### Setting the minimum direct gap of MoSeS (P3m1) through the choice of biaxial strain in the (0001) plane

Using VASP 6.6.1 with PBE+D3(BJ), we change the biaxial strain in the (0001) plane for MoSeS (P3m1) until its minimum direct gap lies within 0.02 eV of 0.93 eV. Calculations are limited to the settings -0.75, 0, +0.75 and +1.5 %.

A first calculation at 0 % yields 0.89 eV.

The value falls short of the target. To find the direction, a second run is made at -0.75 %. It gives 0.99 eV. Neither -0.75 % nor 0 %, two neighbouring settings, gives a result within the tolerance, although 0.93 eV lies between their results. 0 % comes closest with 0.89 eV. The interpolated setting is about -0.30 %.